Si3N4 (Fd-3m) and the share of Si replaced by Ge needed for a target density

To find where the density of Si3N4 (Fd-3m) comes to 5.4 g/cm³, within 0.1 g/cm³, we vary the share of Si replaced by Ge and calculate each setting with PET-OMAD-S in UPET 0.3.1. Each candidate setting must come from this list: 0, 33.3, 50, 83.3 and 100 %.

Starting at 33.3 %, we get 5.0 g/cm³. Too low. To find the direction, we add a run at 0 % and obtain 4.0 g/cm³. A straight line through the last two runs reaches the target at about 47 %. The nearest available setting is 50 %, and it gives 5.4 g/cm³. That meets the target of 5.4 g/cm³ within the tolerance, so no further runs are needed.